# Finding a crystal with a chosen minimum direct gap among crystals of two elements

Among 12 crystals of two elements, we are looking for one whose minimum direct gap is 1.69 eV, to within 0.20 eV. Each candidate is calculated in turn with LDA in ABINIT 10.8.3. All calculations start from crystal structures relaxed with PBE. The table below lists the mean atomic mass of each candidate, which is already known.

```
candidate    structure  mean atomic mass (u)
SnO2            P6_222                    50
GeO2                Cc                    35
TiO2              C2/m                    27
Au2O3             Fdd2                    88
Al2O3             C2/m                    20
Al2O3             R-3c                    20
ZnSe          wurtzite                    72
GaP        zinc blende                    50
GaN           wurtzite                    42
SrO2            I4/mmm                    40
BeO           wurtzite                    13
SiO2              Ima2                    20
```

When choosing among crystals of two elements, it helps that a higher mean atomic mass has mostly gone with a smaller minimum direct gap in earlier results for such crystals. We let this guide the search.

The first candidate is GaP, and its minimum direct gap comes out at 1.36 eV.

The result is below the target. We therefore move to a lower mean atomic mass and try GaN (42 u), which gives 1.74 eV.

That makes this crystal the one we wanted, and the search is done.